The aim was to find the strain along [1-100] under uniaxial stress at which the band gap of SiC (P6_3mc) reached 3.011 eV, within 0.009 eV. Calculations with G0W0@PBE in VASP were used. The calculations used structures relaxed beforehand with PBEsol. Runs were possible only at 0, +0.8, +1.6 and +2.4 %.

The search started at 0 %, which gave 3.069 eV. An initial value above the target, obtained at the limit of the range, left settings on only one side to try. Next was +0.8 %: 3.027 eV. Since the last step had not gone far enough, the search continued to +1.6 %, which gave 2.981 eV. No available setting satisfied the tolerance. The two neighbouring runs, +0.8 % and +1.6 %, enclosed 3.011 eV between them. The nearer result belonged to +0.8 % (3.027 eV), and linear interpolation indicated about +1.08 %.